The volume per atom of Al5CuIr (P-6m2) should come to 16.019 Å³, within 0.040 Å³. Runs with PBE in VASP search for the biaxial strain in the (0001) plane that gives it. We can run at 0, +1.5, +3 and +4.5 % only.

Starting at 0 % gives 15.246 Å³. Because stretching a crystal usually gives it more volume, a value that is too low points to +1.5 % as the next setting. It gives 15.489 Å³. Drawing a straight line through the last two results puts the target near +4.8 %. The closest available setting is +4.5 %, which gives 15.997 Å³. This is within tolerance of the target, so the search ends.